At what strain along [0001] under uniaxial stress does the volume per atom of TiMoSe4 (P-6m2) come to 20.103 Å³, within 0.030 Å³? I answered this with PBE+D3(BJ) calculations in VASP 6.6.1. For this part of the report, the only settings that could be modelled were -1, 0, +1 and +2 %.

The search began with a run at 0 %, giving 20.295 Å³. It is known that stretching a crystal usually gives it more volume. As the result up to this point was too high, this pointed towards -1 %, which gave 20.118 Å³. This lies close enough to the target of 20.103 Å³, and the search was therefore stopped after two runs.